### Density of states near the Fermi level of MoGe2 (Pnma) as a function of thickness of a film with (001) faces

We want the thickness of a film with (001) faces at which MoGe2 (Pnma) has a density of states near the Fermi level of 0.369 states/eV per atom, give or take 0.020 states/eV per atom. I used PW91 in SIESTA to find it. Before these calculations, the structures were relaxed with PBEsol. I can only run it at 4.3, 8.5, 12.8 and 17.1 Å.

The first run, at 4.3 Å, gives 0.783 states/eV per atom.

Since the first run already used a setting at the end of the range, there was nowhere to go but back. Its value had been too high. I moved to 12.8 Å. That run gives 0.371 states/eV per atom.

This hits the target: 12.8 Å gives 0.371 states/eV per atom.